PBE calculations in GPAW locate the biaxial strain in the (001) plane that gives NbP (I4_1md) a volume per atom of 16.12 Å³, within 0.03 Å³. We can run calculations only at 0, +1, +2 and +3 %.

The search begins at 0 %, which gives 15.98 Å³. The current result is too low, and stretching a crystal usually gives it more volume. The search therefore tries +2 % next and obtains 16.30 Å³. A straight line through the last two runs reaches the target at about +0.9 %. The nearest available setting is +1 %, which gives 16.12 Å³. This lies within the tolerance around the target of 16.12 Å³, so the search stops after three runs.

The following table collects all runs from this study in the order they were carried out.

\begin{tabular}{lr}
\hline
strain (\%) & volume per atom (Å³) \\
\hline
0 & 15.98 \\
2 & 16.30 \\
1 & 16.12 \\
\hline
\end{tabular}